Finding the biaxial strain in the (10-10) plane that gives AlCuO2 (P6_3/mmc) the wanted band gap

Let's find which biaxial strain in the (10-10) plane brings the band gap of AlCuO2 (P6_3/mmc) to 1.73 eV, within 0.02 eV. The calculations use PBEsol in Quantum ESPRESSO. The set of possible runs is limited to -0.8, 0, +0.8 and +1.6 %.

Our first setting is -0.8 %, and it gives 2.04 eV.

So the opening run was at the edge of the range, and it gave too high a value. There is no room to go further out, which means every remaining candidate is on one side. We take +0.8 % next and get 1.84 eV.

A straight line through the last two results hits the target at roughly +1.68 %. The nearest setting to that is +1.6 %, which gives 1.74 eV.

Since this is within the tolerance of the target value, there is no need for another run.

For reference, here is every run in the order it was made.

```
strain (%)	band gap (eV)
-0.8	2.04
0.8	1.84
1.6	1.74
```